The question was at which biaxial strain in the (001) plane the maximum zone-centre phonon frequency without LO shift of ZnSnAs2 (I-42d) reaches 233.13 cm⁻¹, within 0.50 cm⁻¹. It was answered by calculations with r2SCAN in the unnamed code. No runs can be made at settings other than -1, -0.5, 0, +0.5 and +1 %.

At 0 %, the first run gave 236.01 cm⁻¹. Too high a value was obtained, and one run does not show which way to go. A second run at -0.5 % gave 238.75 cm⁻¹. A straight line through the last two results gives about +0.53 % for the target. The nearest available setting is +0.5 %, which gave 233.35 cm⁻¹. The target of 233.13 cm⁻¹ is met within the tolerance, so no further runs were needed.